Aim: find which of 11 crystals that contain aluminium has an effective hole mass of 0.43 mₑ, within 0.05 mₑ. The effective hole mass is calculated with optB88-vdW in CP2K, one candidate at a time. These calculations start from structures relaxed with another method, PBE. Known values of band gap from earlier calculations are given in the table for each candidate.

| candidate | band gap (eV) |
|---|---|
| Al2GaB2N5 (R3m) | 3.06 |
| LuAlCdC2 (P-4m2) | 0.82 |
| Al5AgS8 (F-43m) | 1.31 |
| Al2GaInO6 (R3) | 2.88 |
| Sc2Al2GaInN6 (C2) | 1.79 |
| Sc5Al3N8 (P2/m) | 0.56 |
| Al2Ga2P3N (Fmm2) | 1.18 |
| Al2Ga2PN3 (Fmm2) | 1.16 |
| AlGaPN (I2_12_12_1) | 1.76 |
| AlGaBN3 (P3m1) | 3.14 |
| Al6Sb2As3P (P3m1) | 0.41 |

Earlier results for crystals that contain aluminium show a trend. Those with a larger band gap mostly have a larger effective hole mass. This guides the choice of candidates.

Run 1 is for Al5AgS8. It gives 1.07 mₑ.

The last result is too high, so the search moves to a smaller band gap. Al6Sb2As3P (0.41 eV) gives 0.27 mₑ.

A straight line through the last two results puts the target at a band gap of about 0.59 eV. Closest among those left is Sc5Al3N8 (0.56 eV), which gives 0.33 mₑ.

The last result is too low, so the search moves to a larger band gap. LuAlCdC2 (0.82 eV) gives 0.64 mₑ.

Search ended. Based on the results so far and the search rule, the wanted crystal should have a band gap between 0.56 eV and 0.82 eV. No untried candidate lies in this range. The closest result was that of Sc5Al3N8, with 0.33 mₑ.